Determination of the strain along [010] under uniaxial stress that sets the transverse strain of Co3NiSi8 (Cmmm)

For Co3NiSi8 (Cmmm), the strain along [010] under uniaxial stress is varied until the transverse strain equals 0.40 % within 0.07 %. Each run uses r2SCAN in the unnamed code. For this search, runs are limited to -2, -1, +1 and +2 %.

The first run, at -2 %, gives 0.75 %.

The current value is too high. Since a crystal that is stretched in one direction usually shrinks across it, the next run moves to +1 %, which gives -0.37 %.

By a linear estimate through the last two points, the target lies at about -1.1 %. The next run uses -1 % and yields 0.37 %.

This is within the tolerance of the target, and the search stops after three runs.

Below, the complete sequence of runs is given as a table, from first to last.

| strain (%) | transverse strain (%) |
|---|---|
| -2 | 0.75 |
| 1 | -0.37 |
| -1 | 0.37 |